## Choice of a crystal among crystals that contain selenium by band gap

Which of 8 crystals that contain selenium has a band gap of 2.70 eV, within 0.07 eV? The band gap is calculated with optB88-vdW in SIESTA 5.4.2, one candidate at a time. Structural relaxation preceded these calculations and used PBEsol.

The mean atomic mass of the candidates, known in advance, is listed below.

| candidate | structure | mean atomic mass (u) |
|---|---|---|
| GeSeS | P1 | 61.2 |
| Pd3As2Se2 | C2/m | 89.6 |
| SnSeS | P1 | 76.6 |
| Ta2Se3 | P2_1/m | 119.8 |
| SiSeS | P1 | 46.4 |
| Ta4Te5Se | Pm | 144.1 |
| BaNiSe2 | R-3m | 88.5 |
| TlBiTeSe | R3m | 155.0 |

Earlier results for crystals that contain selenium show that those with a higher mean atomic mass mostly have a smaller band gap. This guides the choice among the candidates.

The first candidate is Pd3As2Se2, with a band gap of 0.00 eV. To raise the result, a crystal with a lower mean atomic mass is taken: SiSeS (46.4 u). Its result is 2.66 eV. This is the crystal that was looked for, and the search stops here.